The question for Zn2PCl (P3m1) is this: at which biaxial strain in the (0001) plane does its mean nearest-neighbour distance come to 2.3676 Å, within 0.0010 Å? Calculations with PBE+D3(BJ) in ABINIT will tell us. Here the choice is limited: a run can be performed at 0, +1, +2 and +3 %, and at no other setting.

The search opens with a run at +1 %, which gives 2.3497 Å. We know that stretching a crystal usually moves its atoms apart. With the current value too low, this points us toward +3 %, and the run there gives 2.3682 Å. That falls within the tolerance, so no further runs are needed, and the search is complete after two runs.